Our goal is a band gap of 1.138 eV for MoTe2 (P6_3/mmc), within 0.005 eV, and the setting we can change is the biaxial strain in the (0001) plane. We find it by running HSE06 calculations in PySCF 2.15.1. The crystal structures used here were relaxed beforehand with a different method, rev-vdW-DF2. To answer this, we work with a short list of settings: -0.75, 0, +0.75 and +1.5 %. No other settings can be used for the runs.

To start, we run the calculation at +1.5 %. It gives 1.042 eV. With 0 %, the next run gives 1.109 eV. We chose this setting because the first run, made at one end of the range, gave a value that was too low, which leaves only the settings on one side. The last two runs define a straight line, and that line reaches the target near -0.65 %. The closest setting on offer is -0.75 %. It gives 1.141 eV. We have reached 1.138 eV within the tolerance, and the search ends here.